Using PBEsol in the unnamed plane-wave code, we searched for the biaxial strain in the (0001) plane at which the birefringence of GeC (P3m1) equalled 0.1755 within 0.0070. Calculations were limited to the settings -4.5, -3, -1.5 and 0 %.

A first run was made at 0 %. It gave 0.0384. With the first run at the end of the available range and its result too low, every remaining candidate lay on one side. We took −3 % next and obtained 0.1306. The linear estimate from the last two runs was about −4.5 %. The closest setting available was −4.5 %, and it gave 0.1743. The result was close enough to 0.1755, within the tolerance, and the search stopped here.